For InBSbAs (R3m), the question is which pressure gives a mean nearest-neighbour distance of 2.305 Å, within 0.001 Å. Calculations with PET-OMat-S, run in UPET, are used to answer it. The runs were limited to 0, 1, 2 and 3 GPa, and any answer has to be chosen from among these settings.

We begin at 0 GPa, where the calculation gives 2.335 Å. The value so far is too high. Since pressure usually brings the atoms closer together, the next setting to try is 1 GPa, which gives 2.325 Å. Drawing a straight line through the last two points gives about 3.0 GPa for the target. The nearest setting we can use is 3 GPa. It gives 2.305 Å. This meets the target within the tolerance, and the search stops after three runs.

The table below lists every run described above, in the order in which it was carried out.

| pressure (GPa) | mean nearest-neighbour distance (Å) |
|---|---|
| 0 | 2.335 |
| 1 | 2.325 |
| 3 | 2.305 |